Debye temperature among crystals of space group Pm-3m

To find which of 12 crystals of space group Pm-3m came to a Debye temperature of 323.52 K, within 10.00 K, candidates were calculated singly in UPET with PET-OMAD-S. Below, each candidate is listed with its mean nearest-neighbour distance, taken from earlier calculations.

| candidate | mean nearest-neighbour distance (Å) |
|---|---|
| K3NaI4 | 3.4394 |
| BaPb3Se4 | 3.1174 |
| Mg8GeSn3 | 2.8356 |
| La3InN | 2.7590 |
| Ta3NbC4 | 2.2213 |
| Pb4Te3S | 3.1667 |
| Y3PbS4 | 2.7887 |
| Sc3InN | 2.3902 |
| NiIr3Si8 | 2.3728 |
| K4HF3 | 2.6779 |
| SrPb3S4 | 2.9609 |
| CaZn3O4 | 2.2029 |

The choice of candidates followed earlier results for crystals of space group Pm-3m, in which a larger mean nearest-neighbour distance mostly came with a lower Debye temperature. The calculation for CaZn3O4, the starting candidate, gave 569.68 K. The value lay above the target, so Mg8GeSn3, with a larger mean nearest-neighbour distance (2.8356 Å), followed. It gave 303.49 K. The straight line through the last two points reached the target at a mean nearest-neighbour distance near 2.7880 Å. The next candidate was therefore Y3PbS4, whose mean nearest-neighbour distance is 2.7887 Å. It gave 270.03 K. Contrary to the rule of thumb, Y3PbS4 gave a value further from the target. The mean nearest-neighbour distance alone did not decide the outcome. To raise the value, La3InN was calculated next, its mean nearest-neighbour distance being 2.7590 Å and thus smaller. The result was 237.36 K. The result for La3InN moved away from the target, against the rule of thumb, so the mean nearest-neighbour distance was not all that counted. To raise the value, Sc3InN was calculated next, its mean nearest-neighbour distance being 2.3902 Å and thus smaller. The result was 506.76 K. Taking a linear estimate through the two latest results, the target corresponded to a mean nearest-neighbour distance of about 2.6410 Å. K4HF3 came nearest with 2.6779 Å and gave 321.90 K. With this result the crystal sought was found, and no further candidates were calculated.